### Strain normal to the plane of SrGaSiH (P3m1) versus biaxial strain in the (10-10) plane: search for a target value

Runs with SOGGA in VASP 6.6.1 determine at which biaxial strain in the (10-10) plane the strain normal to the plane of SrGaSiH (P3m1) comes to 0.6 %, within 0.1 %. Calculations are available only at -2.4, -1.2, +1.2 and +2.4 %.

The first run, at +1.2 %, gives -0.5 %. The result so far is too low. The search continues on the side indicated by the fact that a crystal that is stretched in a plane usually gets thinner across it, with -1.2 % giving 0.6 %. The result is within tolerance, which ends the search after two runs.